The question is which of 12 crystals that contain titanium has a density of states near the Fermi level of 0.46 states/eV per atom, to within 0.03 states/eV per atom. We answer it with AM05 calculations in VASP, one candidate at a time. The table below lists the mean nearest-neighbour distance of each candidate from earlier calculations.

```
candidate      structure  mean nearest-neighbour distance (Å)
Ti2CN               R-3m                                 2.12
Ti2GeC          P6_3/mmc                                 2.26
Hf2Ti7              Amm2                                 2.68
TiAlRuW            F-43m                                 2.67
TiPd                Pmma                                 2.70
TiNbAl2Co4        P4/mmm                                 2.52
TiNiSb      half-Heusler                                 2.54
Ti2AlC              R-3m                                 2.29
HfTi2WSi4             Pm                                 2.48
SrTiFe2O6            R32                                 1.92
TiVGe             I4/mmm                                 2.56
Ti2AlN          P6_3/mmc                                 2.25
```

The choice follows a trend from earlier results for crystals that contain titanium: those with a larger mean nearest-neighbour distance mostly show a higher density of states near the Fermi level.

The search begins with TiNiSb, which yields 1.23 states/eV per atom.

This is too high, so we turn to a crystal with a smaller mean nearest-neighbour distance: SrTiFe2O6, with 1.92 Å, gives 0.45 states/eV per atom.

This crystal therefore matches the target of 0.46 states/eV per atom, and the search stops after two runs.